### Choosing the pressure that gives GeBi4Te7 (P-3m1) a wanted lattice parameter a

We look for the pressure at which GeBi4Te7 (P-3m1) has a lattice parameter a of 4.3231 Å. A deviation of up to 0.0100 Å is accepted. The calculations use rVV10 in the unnamed code. The only settings that can be computed are 0, 2, 4 and 6 GPa.

At 0 GPa, the first run gives 4.4589 Å. At this point the value is too high. The relevant fact is that pressure usually shortens the lattice parameters. This points to 4 GPa as the next setting. The run gives 4.3429 Å.

The direction was right, but the step was too short. We go further, to 6 GPa. This gives 4.2941 Å. The search ends without a match. The target 4.3231 Å falls between the results of the neighbouring settings 4 GPa and 6 GPa. Neither lies within the tolerance. The best of the two is 4 GPa, at 4.3429 Å. Interpolating linearly, the target would be reached near 4.8 GPa.